**HfSiO4 (P2): matching a target density by varying the share of Hf replaced by Zr**

The task was to set the share of Hf replaced by Zr so that HfSiO4 (P2) had a density of 3.116 g/cm³, within 0.080 g/cm³. Calculations with SevenNet-0 in SevenNet answered it. The available settings were 0, 33.3, 66.7 and 100 %. No others could be used.

First we tried 0 %. That gave 4.648 g/cm³. The first run had used the setting at one end of the range. Its result was too high. Only settings on one side were left. The next was 33.3 %. It gave 4.104 g/cm³. We drew a straight line through the last two results. It hit the target near 94 %. We ran the closest setting, 100 %, and got 3.068 g/cm³. This lay within the tolerance of the target, so we stopped.

Here is the full record of runs, from first to last.

\begin{tabular}{lr}
\hline
share replaced (\%) & density (g/cm³) \\
\hline
0 & 4.648 \\
33.3 & 4.104 \\
100 & 3.068 \\
\hline
\end{tabular}